Sought: a crystal among 10 crystals of two elements with a Debye temperature of 508.3 K, to within 10.0 K. Calculations use SevenNet-l3i5 in SevenNet, one candidate after another.

The table lists the volume per atom for each candidate, taken from earlier calculations.

\begin{tabular}{lrr}
\hline
candidate & structure & volume per atom (Å³) \\
\hline
Ag2Au7 & P-31m & 18.1 \\
Co3Ni5 & P2/m & 10.7 \\
AuPt & P4/mmm & 16.7 \\
TiCu & CsCl type & 14.6 \\
YCu & CsCl type & 21.0 \\
Ni4Ir5 & I4/mmm & 13.1 \\
Al3Cu5 & P-6m2 & 13.7 \\
Co5Pd3 & Pm & 12.8 \\
CoNi3 & I4/mmm & 10.8 \\
Zn13Cr & C2/m & 14.9 \\
\hline
\end{tabular}

Within crystals of two elements, volume per atom and Debye temperature mostly move in opposite directions in earlier results, with a larger volume per atom giving a lower Debye temperature. This guides which candidate comes next.

Calculated first, Ni4Ir5 gives a Debye temperature of 351.4 K. That lies below the target. Choosing a smaller volume per atom leads to Co3Ni5, at 10.7 Å³, which gives 507.5 K. It is therefore the crystal that was sought, and no further candidates need checking.